Which of 14 crystals of space group Pmm2 that contain sulfur has a density of 6.773 g/cm³, within 0.200 g/cm³? Calculations with PET-OMAD-S in UPET are run for one candidate at a time. The mean atomic mass is already known for every candidate. The table below lists it.

| candidate | mean atomic mass (u) |
|---|---|
| ScAuTeS | 100.4 |
| SnPbTeS | 121.4 |
| Mg4Te2SeS | 57.9 |
| Zn6Te2SeS3 | 68.6 |
| CdHgTeS | 118.2 |
| ScAgTeS | 78.1 |
| ZnCd3Se2S2 | 78.1 |
| Sr2VInS6 | 53.3 |
| Pb4Te2SeS | 149.4 |
| Nb2SeS | 74.2 |
| MgZr2PbS6 | 60.6 |
| ScCuTeS | 67.0 |
| Pb4Se3S | 137.2 |
| SnPb3Se2S2 | 120.3 |

For crystals of space group Pmm2 that contain sulfur, those with a higher mean atomic mass have mostly shown a higher density in earlier results. The choice of the next candidate follows this pattern.

The search starts with Sr2VInS6, which gives 3.710 g/cm³. This result is too low. A crystal with a higher mean atomic mass is taken next. This is CdHgTeS, with a mean atomic mass of 118.2 u, and it gives 6.653 g/cm³. It meets the target of 6.773 g/cm³ within the tolerance. The search ends after two runs.